Here it is shown how the pressure can be found at which the lattice parameter a of PbTiO3 (cubic perovskite) equals 3.90 Å to within 0.01 Å. Each run is a calculation with WC in GPAW. It should be kept in mind that runs are possible at 0, 4, 8 and 12 GPa and at no other settings.

A value of 3.92 Å is found in the first run, which is made at 0 GPa. A value that is too high has been obtained. As pressure usually shortens the lattice parameters, the next run is made at 8 GPa. This run yields 3.87 Å. A straight line through the last two runs reaches the target at about 3.2 GPa. The nearest setting available is 4 GPa, where 3.90 Å is obtained. The difference from the target, 3.90 Å, is now within the tolerance, so the search can be ended.